We have 14 crystals that contain palladium and want the one with a longitudinal speed of sound of 4.33 km/s, allowing 0.08 km/s. The longitudinal speed of sound is calculated with SevenNet-0 in SevenNet for one candidate at a time.

We start from the mean nearest-neighbour distance of each candidate, which earlier calculations provide. The values are collected below.

| candidate | structure | mean nearest-neighbour distance (Å) |
|---|---|---|
| La2Ti3PdO10 | I-4m2 | 2.006 |
| PdSe2 | Pa-3 | 2.539 |
| HfCo2PdSi4 | Pm | 2.377 |
| YbPd3Pt2 | Cmmm | 2.739 |
| Pd3IrSi3Ge | Pm | 2.456 |
| CoNi2Pd | P-6m2 | 2.481 |
| MgPd2Pt5 | I4/mmm | 2.785 |
| PdRuSn8 | I-4c2 | 2.793 |
| In2CuAg4Pd | Pmm2 | 2.855 |
| CdPd | P4/mmm | 2.852 |
| Fe2CoNi4Pd | Pmmm | 2.490 |
| FeCoPd4 | Cm | 2.595 |
| AlCuPd2 | Pmma | 2.595 |
| PdPt | P4/mmm | 2.774 |

Among crystals that contain palladium, earlier results show the longitudinal speed of sound mostly falling as the mean nearest-neighbour distance rises: a larger mean nearest-neighbour distance usually means a lower longitudinal speed of sound. This guides the search. For CoNi2Pd, our first candidate, the calculation gives 5.36 km/s. Too high. Next is MgPd2Pt5, whose mean nearest-neighbour distance is larger, at 2.785 Å. Its result is 3.89 km/s. A straight line through the last two results puts the target at a mean nearest-neighbour distance of about 2.694 Å. Of the remaining candidates, YbPd3Pt2 (2.739 Å) comes nearest, and it gives 3.94 km/s. The result is below the target. We therefore pick a crystal with a smaller mean nearest-neighbour distance, FeCoPd4 (2.595 Å), and get 4.34 km/s. We are within the tolerance now, so the search stops here with this crystal after four runs.